**Choosing the share of La replaced by Y for a target volume per atom in LaN (rock salt)**

This section looks for the share of La replaced by Y that brings the volume per atom of LaN (rock salt) to 15.7 Å³ within 0.2 Å³. Each run is an r2SCAN calculation in the unnamed plane-wave code. The settings we are able to run are 0, 25, 50, 75 and 100 %, and no others.

Starting at 25 %, we obtain 17.7 Å³. That is too high. One run does not tell us which way to go, so we make a second run at 75 %, which gives 15.8 Å³. The result lies within the tolerance, which completes the search.